This entry records the search for a crystal, among 10 crystals that contain phosphorus, with a minimum direct gap of 1.274 eV, within 0.080 eV. The minimum direct gap is calculated with HSE06 in VASP, one candidate at a time. The crystal structures had been relaxed with LDA before these calculations were performed. For all candidates, the mean atomic mass is available in advance, as shown below.

```
candidate,mean atomic mass (u)
GaInAsP (R3m),73
Os2P2NCl (Pc),82
InP (zinc blende),73
B3SbAsP (Imm2),43
AlP (wurtzite),29
InP (wurtzite),73
Al3SbAsP (Imm2),51
AlP (zinc blende),29
Ga3As2P (I-4m2),65
GaP (zinc blende),50
```

For crystals that contain phosphorus, previous results show a tendency for the minimum direct gap to be smaller where the mean atomic mass is higher. This is used to guide the search.

1. Calculated first, InP (zinc blende) gives a minimum direct gap of 1.676 eV.
2. Too high, so Os2P2NCl is tried next, with a higher mean atomic mass of 82 u. Its result is 1.237 eV.

With this result inside the tolerance, the crystal sought has been found after two runs.